**How the strain along [0001] under uniaxial stress must be set to reach the wanted uniaxial stress in Hf2Ti2C3N (R-3m)**

Task: determine the strain along [0001] under uniaxial stress for which the uniaxial stress of Hf2Ti2C3N (R-3m) equals 5.133 GPa to within 1.000 GPa, using PET-OMAD-S calculations in UPET 0.3.1. We may carry out runs at -3, -1.5, +1.5 and +3 % and at no intermediate or additional settings.

We start at -3 % and obtain -12.199 GPa. The value so far is too low. Since more stretching needs more tensile stress, the next setting to try is +1.5 %, which gives 5.779 GPa.

That is close enough to the target, so we stop here. Exactly 5.133 GPa corresponds, by interpolation, to about +1.34 %.